Searching crystals of three elements for a target minimum direct gap

The aim is to identify one of 13 crystals of three elements with a minimum direct gap of 2.85 eV, accurate to 0.10 eV, and LDA calculations in GPAW 26.7.0 are carried out candidate by candidate. For each of the candidates, the formation energy has already been calculated in earlier work, and these values are collected in the table below.

```
candidate,structure,formation energy (eV/atom)
NaGaS2,I-42d,-1.030
NbCu3Se4,P-43m,-0.485
GaInP2,P3m1,-0.272
ScAlO3,R32,-3.590
Zn2CdSe3,P3m1,-0.607
Li5CuCl6,C2/m,-1.752
In4AsP3,I-42m,-0.224
Cu2HgI4,P-42m,-0.502
MgHgTe2,R3m,-0.494
CoAsS,P2_13,-0.674
GaBAs2,P-4m2,0.018
CdPbS2,R3m,-0.477
Al6SbAs5,P3m1,-0.396
```

Among crystals of three elements, earlier results indicate that a higher formation energy mostly goes together with a smaller minimum direct gap, which served as a guide in selecting the next candidate.

Beginning with NbCu3Se4, one obtains a minimum direct gap of 1.78 eV. Because the last value is too low, Li5CuCl6 is chosen next for its lower formation energy of -1.752 eV/atom, yielding 2.91 eV. This crystal is therefore the one that was sought, and the search ended there.